For KTaO3 (cubic perovskite), we look for the strain along [001] under uniaxial stress that gives a density of 7.180 g/cm³ within 0.010 g/cm³. The density is calculated with PET-OMAD-S, using UPET. For this question, the set of allowed settings is fixed: -4.5, -3, -1.5 and 0 %.

We start at 0 %. The result is 7.033 g/cm³.

At this point the result is too low. It is known that stretching a crystal usually lowers its density. Applying this, the next setting is -3 %, and the run gives 7.185 g/cm³.

The run at -3 % gives 7.185 g/cm³ and meets the target. In total, two runs were made.

Interpolated between the runs, the setting that gives exactly 7.180 g/cm³ is about -2.90 %.